The question addressed here is what thickness of a film with (100) faces gives GeO2 (rutile) a band gap of 2.585 eV, allowing a deviation of 0.020 eV. It is answered by calculations with RPBE in VASP 6.6.1. The geometries were taken from an earlier relaxation performed with LDA. The setting may take the values 4.4, 6.6, 8.8 and 11 Å and no others.

The search begins at 4.4 Å, where the result is 2.798 eV.

The value from the first run, taken at an end of the range, was too high. Since the search cannot go further in that direction, it proceeds to 6.6 Å, where the value is 2.586 eV.

This value meets the target within the tolerance, and the search is therefore complete.